The search covers 12 crystals of space group Cm that contain arsenic and looks for a transverse speed of sound of 2.86 km/s ± 0.05 km/s. Each candidate gets its own PET-OMat-S+D3(BJ) calculation in UPET. Each candidate already has a calculated volume per atom. The values are these:

| candidate | volume per atom (Å³) |
|---|---|
| In2AsP | 27.0 |
| GaIn2SbAs2 | 28.6 |
| Al3In3Bi3As2P | 29.7 |
| Ga3BSbAs3 | 21.8 |
| Ga2In2Sb3As | 30.2 |
| Ga3InSbAs3 | 25.7 |
| Ga2AsP | 21.5 |
| AlGa5As2P4 | 21.0 |
| Al3B2SbAs4 | 20.0 |
| Al2AsP | 21.5 |
| AlGa3InAsP4 | 21.6 |
| Al3In3Bi3AsP2 | 29.2 |

The choice follows a trend seen in earlier results for crystals of space group Cm that contain arsenic. Those with a larger volume per atom mostly have a lower transverse speed of sound.

The candidate In2AsP goes first and gives 2.33 km/s. The result stays under the target. The next candidate, Ga3BSbAs3, has a smaller volume per atom (21.8 Å³) and gives 2.64 km/s. That is too low, so the next candidate has a smaller volume per atom: Al3B2SbAs4, at 20.0 Å³. It gives 2.85 km/s. The value falls within the tolerance, which makes this the crystal the search looks for.